Question: which of 9 crystals of space group R-3m has a formation energy of −0.2575 eV/atom, within 0.0300 eV/atom? The formation energy is calculated one candidate at a time with PBE in Quantum ESPRESSO 7.5. The table lists the mean atomic mass, known beforehand, for each candidate.

| candidate | mean atomic mass (u) |
|---|---|
| Si5GeN8 | 23 |
| MgTl2N2 | 92 |
| CoPtSe2 | 103 |
| Zr2Ti4NbN7 | 40 |
| Sn4As3 | 100 |
| Ge4SnSe5 | 80 |
| Zr2Co3Ni | 70 |
| V2MoB6 | 29 |
| Ag2PtO2 | 89 |

For crystals of space group R-3m, earlier results link mean atomic mass and formation energy: where the mean atomic mass is higher, the formation energy is mostly higher as well. This sets the order of the search. First candidate: Zr2Co3Ni, formation energy −0.3230 eV/atom. Too low, so a crystal with a higher mean atomic mass is next: Ag2PtO2 (mean atomic mass 89 u). It gives −0.1062 eV/atom. Drawing a straight line through the last two results gives about 76 u for the mean atomic mass. Of those left, Ge4SnSe5 (80 u) is nearest: −0.2503 eV/atom. This crystal matches the target within the tolerance, which ends the search after three runs.